# Finding a crystal with a wanted minimum optical phonon frequency among crystals with the antifluorite structure

Which of 11 crystals with the antifluorite structure has a minimum optical phonon frequency of 286.80 cm⁻¹, within 8.00 cm⁻¹? The minimum optical phonon frequency is calculated with LDA in CP2K 2026.2, one candidate at a time. The table lists the mean nearest-neighbour distance for each candidate, taken from earlier calculations.

\begin{tabular}{lr}
\hline
candidate & mean nearest-neighbour distance (Å) \\
\hline
In2Sn & 3.0445 \\
Cd2Ge & 2.7824 \\
Al2Ni & 2.4058 \\
Ca2C & 2.6623 \\
In2Cu & 2.6873 \\
Cu2C & 2.1147 \\
Al2Co & 2.4004 \\
Hg2Sn & 2.9503 \\
Ag2Sn & 2.7499 \\
Al2Cu & 2.4575 \\
Zn2Ge & 2.5417 \\
\hline
\end{tabular}

For crystals with the antifluorite structure, earlier results show that the minimum optical phonon frequency is mostly lower when the mean nearest-neighbour distance is larger, so the next candidate is chosen with that in mind.

The search starts with Ca2C, which gives 215.82 cm⁻¹. Since the value is too low, Al2Ni follows, with its smaller mean nearest-neighbour distance of 2.4058 Å. The result is 282.47 cm⁻¹. This crystal is the one that was looked for, so the search ends here.